At what biaxial strain in the (0001) plane does the density of CaMg2As2 (P-3m1) come to 3.377 g/cm³, within 0.006 g/cm³? I answered this with PBE calculations in GPAW. The calculations were limited to the settings -0.8, 0, +0.8 and +1.6 %. Any answer therefore refers to one of these values rather than to a point in between.

The search began with a run at 0 %, giving 3.336 g/cm³. It is known that stretching a crystal usually lowers its density. As the result up to this point was too low, this pointed towards -0.8 %, which gave 3.375 g/cm³. As this falls within the tolerance, no further runs were needed.